The aim is to find the pressure at which ZrN (rock salt) has a volume per atom of 11.00 Å³ within 0.06 Å³, using PBE calculations in the unnamed code. Runs are available only at -2, -1, 0, 0.9, 2.1, 4.5, 9, 15, 22.5 and 30 GPa.

We begin at 0.9 GPa and obtain 12.09 Å³. The current value is too high, and pressure lowers the volume per atom. This points to 2.1 GPa as the next setting. It gives 12.03 Å³.

The last two results, joined by a straight line, point to about 22.70 GPa. We run the nearest available setting, 22.5 GPa, and obtain 11.23 Å³. A straight line through the last two runs reaches the target at about 28.37 GPa. The nearest available setting, 30 GPa, gives 11.00 Å³. The result matches the target of 11.00 Å³ within the tolerance, so the search stops after four runs.

All runs are collected in the following table, in the order of calculation.

| pressure (GPa) | volume per atom (Å³) |
|---|---|
| 0.9 | 12.09 |
| 2.1 | 12.03 |
| 22.5 | 11.23 |
| 30 | 11.00 |